For VTeO4 (P2_1/c), the biaxial strain in the (100) plane is to be found at which the density equals 5.37 g/cm³ within 0.01 g/cm³. Runs are made with PBEsol in VASP. Runs are limited to the following settings: 0, +0.5, +1 and +1.5 %.

At +1 %, a value of 5.40 g/cm³ is obtained.

The current value being too high, the next setting is taken on the side indicated by the fact that stretching a crystal usually lowers its density. At +1.5 %, 5.37 g/cm³ is found. The tolerance is met, and no further runs are needed. In all, two runs were made.